Search among point defects in crystals that contain selenium for a target change in volume per atom

The search concerns 9 point defects in crystals that contain selenium, of which one with a change in volume per atom of -0.87 % (within 0.09 %) is wanted. Each change in volume per atom is calculated separately with PBE+D3(BJ) in VASP.

For each candidate, the distance to the site's neighbours from earlier calculations is shown in the table.

```json
[
  {"candidate": "GaInSeS", "crystal structure": "P3m1", "defect": "8.33% As", "mean distance to neighbours (Å)": 2.57},
  {"candidate": "HfSn2SeS5", "crystal structure": "P3m1", "defect": "5% Sb", "mean distance to neighbours (Å)": 2.93},
  {"candidate": "HfTiSe4", "crystal structure": "P-3m1", "defect": "V-doped, cell of 24 atoms", "mean distance to neighbours (Å)": 2.54},
  {"candidate": "Sn2TeSeS2", "crystal structure": "P3m1", "defect": "Al-doped, cell of 24 atoms", "mean distance to neighbours (Å)": 2.54},
  {"candidate": "Ga3InSe3S", "crystal structure": "P3m1", "defect": "As-doped, cell of 32 atoms", "mean distance to neighbours (Å)": 2.42},
  {"candidate": "InSe", "crystal structure": "P6_3/mmc", "defect": "Sb-doped, cell of 32 atoms", "mean distance to neighbours (Å)": 2.77},
  {"candidate": "MoSe2", "crystal structure": "P6_3/mmc", "defect": "Al-doped, +3% biaxial strain in the (0001) plane, cell of 24 atoms", "mean distance to neighbours (Å)": 2.55},
  {"candidate": "TaSeS", "crystal structure": "P3m1", "defect": "6.25% As", "mean distance to neighbours (Å)": 2.63},
  {"candidate": "Se5S", "crystal structure": "C2", "defect": "Br-doped, cell of 36 atoms", "mean distance to neighbours (Å)": 2.74}
]
```

For point defects in crystals that contain selenium, a larger distance to the site's neighbours has mostly been found together with a larger change in volume per atom. The next candidate is chosen on this basis.

The search starts with As-doped Ga3InSe3S, giving -1.27 %. Too low a value is obtained, so the search moves to a larger distance to the site's neighbours. For V-doped HfTiSe4, with 2.54 Å, the result is -0.83 %. The target is met by this crystal, so no further candidates are examined.